Which of 8 films that contain carbon has an electron affinity of 0.99 eV, within 0.08 eV? We answer this by calculating the electron affinity with revPBE in SIESTA, one candidate after the other. Before these calculations, the structures had been relaxed with PBEsol.

For each candidate, the band gap is already available from earlier calculations. The values are as follows.

| candidate | crystal structure | film | band gap (eV) |
|---|---|---|---|
| Si2GeC(100) | Pmn2_1 | 10.1 Å | 0.298 |
| Si4GeC3(010) | Cm | 8.0 Å | 0.568 |
| VGaC2(11-20) | P6_3mc | 6.6 Å | 0.437 |
| VAlC2(11-20) | P6_3mc | 8.2 Å | 0.446 |
| Al3Ga10C2(0001) | – | 12 Å, Al at the surface | 0.151 |
| ZrSiC2(11-20) | P6_3mc | 8.2 Å | 0.929 |
| MoSi3C4(11-20) | P3m1 | 6.2 Å | 0.150 |
| Rb4PdPtC4(11-20) | P-3m1 | 8.0 Å | 0.960 |

Among films that contain carbon, a larger band gap has mostly gone with a smaller electron affinity in earlier results, and the search uses this to choose the next candidate.

For the first candidate, Al3Ga10C2(0001), the calculation gives 3.13 eV. That is too high, so the next candidate has a larger band gap: Si4GeC3(010), with 0.568 eV. It gives 4.06 eV. The result for Si4GeC3(010) moved away from the target, against the rule of thumb, so the band gap is not all that counts. The search goes on. Since the value is too high, we pick Rb4PdPtC4(11-20), whose band gap is larger at 0.960 eV. The calculation gives 1.02 eV. That settles it after three runs: this crystal is the one we were looking for.